The static permittivity of ZrO2 (P4_2/nmc) as a function of biaxial strain in the (110) plane, and where it meets the target

The aim here is a static permittivity of 45.5 for ZrO2 (P4_2/nmc), accurate to 2.0, and the setting to vary is the biaxial strain in the (110) plane. All runs use PBEsol in VASP 6.6.1. The calculations are limited to a fixed set of settings, namely -2, -1, 0, +1 and +2 %, and no values in between are available.

A first run at 0 % yields 50.0. The result lies above the target, and one run alone does not tell us the direction. At +1 % we get 62.3. The step led away from the target, so we switch to -1 % on the other side, which gives 42.2. No available setting meets the tolerance. The target of 45.5 lies between the results for the neighbouring settings -1 % and 0 %, yet both miss it by too much. The nearest is -1 %, with 42.2, and linear interpolation places the target at roughly -0.6 %.

The table below lists every run described above, in the order in which they were made.

```
strain (%)  static relative permittivity
0                                   50.0
1                                   62.3
-1                                  42.2
```